Which of 9 crystals that contain fluorine has a static permittivity of 7.2, within 0.4? We calculate the static permittivity for one candidate at a time, with PBEsol in VASP 6.6.1. The table lists the minimum direct gap of each candidate as obtained in earlier calculations.

```
candidate  structure  minimum direct gap (eV)
CsNaF2          R-3m                    5.616
BaClF         P4/nmm                    5.225
Ag2PtF6        P-3m1                    1.877
SrPbF4        P4/mmm                    4.829
TlAgGeF6       F-43m                    2.864
LaH2F         P6/mmm                    2.323
NaPF6            R-3                    7.447
LaMg2Te3F      P-6m2                    1.394
CaTiF6         Fm-3m                    4.822
```

The choice is guided by earlier results for crystals that contain fluorine: there, a larger minimum direct gap mostly means a lower static permittivity. The first candidate is LaH2F, with a static permittivity of 15.3. Since the value is too high, we pick CsNaF2, whose minimum direct gap is larger at 5.616 eV. The result is 9.6. The last two results, joined by a straight line, point to a minimum direct gap near 7.003 eV. Among those left, NaPF6 at 7.447 eV is closest, and it gives 3.6. With all three runs done, the search has not reached its target of 7.2. The minimum direct gap sought should fall between 5.616 eV and 7.447 eV, as the results and the search rule indicate, but the untried candidates all lie outside that range. The closest value, 9.6, belongs to CsNaF2.